### How strain along [111] under uniaxial stress controls the density of TiW (CsCl type)

At what strain along [111] under uniaxial stress does the density of TiW (CsCl type) reach 12.207 g/cm³, within 0.006 g/cm³? Calculations with SevenNet-0 in SevenNet 0.13.0 answer this. Each run must use one of the listed settings. These are -2.4, -1.2, 0, +1.2 and +2.4 %.

The search begins at 0 %, with a result of 12.236 g/cm³.
Our value is too high. Because stretching a crystal usually lowers its density, the search moves toward +2.4 %. That run gives 12.159 g/cm³.
A straight line through the last two runs reaches the target near +0.9 %. The closest available setting is +1.2 %. It gives 12.205 g/cm³.
It meets the tolerance. In total the search took three runs.

All runs so far appear in the next table. They are given in the order in which they were made.

| strain (%) | density (g/cm³) |
|---|---|
| 0 | 12.236 |
| 2.4 | 12.159 |
| 1.2 | 12.205 |